At which pressure does YTaO4 (P2/c) reach an effective hole mass of 1.94 mₑ, within 0.01 mₑ? We answer that by running PBE calculations in GPAW. We can only run it at 0, 2.5, 5 and 7.5 GPa, so those are the settings to pick from.

Starting at 0 GPa, we get 2.09 mₑ. Too high on the first try, and that was at the end of the range, so there is nothing further in that direction. We go to 2.5 GPa, which comes out at 1.96 mₑ. Good direction, so we keep going to 5 GPa, which gives 1.91 mₑ. No available setting hits the target. The results for 2.5 GPa and 5 GPa, which are next to each other, lie on either side of 1.94 mₑ, but both fall outside the tolerance. The closest is 2.5 GPa, with 1.96 mₑ. Linear interpolation between them gives about 3.5 GPa.